**Pressure and the density of FeRuBi2O6 (C2/m)**

This part of the data set records a search for the pressure that brings the density of FeRuBi2O6 (C2/m) to 8.646 g/cm³, to within 0.020 g/cm³, using calculations with MACE-MPA-0 in MACE 0.3.16. The settings available for runs are 0, 1.5, 3 and 4.5 GPa, and each run uses exactly one of them.

A first calculation at 0 GPa returns 8.523 g/cm³.

The result up to here was too low. Given that pressure raises the density, the appropriate next setting was 1.5 GPa, and it gave 8.643 g/cm³.

This meets the target of 8.646 g/cm³ within the tolerance, and the search stopped after two runs in total.